# Screening crystals that contain ruthenium for a target degree of spin polarisation near the Fermi level

To identify which of 13 crystals that contain ruthenium has a degree of spin polarisation near the Fermi level of 43.20 %, within 4.00 %, candidates are calculated singly with PBEsol in VASP 6.6.1.

Previously calculated values of mean nearest-neighbour distance are as follows.

| candidate | mean nearest-neighbour distance (Å) |
|---|---|
| Zn2RhRu (Heusler) | 2.58 |
| AgRu (Cmmm) | 2.66 |
| AlNiRhRu (F-43m) | 2.54 |
| Sr2RuGeO6 (I4/m) | 2.04 |
| AlCoRuSn (P4mm) | 2.59 |
| Ba2TiRuO6 (Pmm2) | 2.14 |
| Al4CoPtRu2 (Cmmm) | 2.54 |
| RuGe2 (I4/mmm) | 2.64 |
| Sr2RuBiO6 (P4/mmm) | 2.17 |
| CoCu4Ru (R-3m) | 2.36 |
| Co3Ni2IrRu2 (Pmmm) | 2.51 |
| AlRuBi2O6 (R-3) | 2.02 |
| KLaRuSnO6 (F-43m) | 2.14 |

The choice of candidates follows a trend seen in earlier results for crystals that contain ruthenium, where a larger mean nearest-neighbour distance mostly goes with a lower degree of spin polarisation near the Fermi level.

First, AgRu is calculated. Its degree of spin polarisation near the Fermi level is 3.09 %. The value lies below the target, so CoCu4Ru, whose mean nearest-neighbour distance is smaller at 2.36 Å, is calculated next. It gives 66.62 %. Linear estimation from the last two results places the target near a mean nearest-neighbour distance of 2.47 Å. The closest remaining candidate is Co3Ni2IrRu2, at 2.51 Å, which gives 10.84 %. Outcome of the screening: no match. Expected range of mean nearest-neighbour distance, from the results and the search rule: 2.36 Å to 2.51 Å. Untried candidates in that range: none. Closest computed value: 66.62 %, for CoCu4Ru.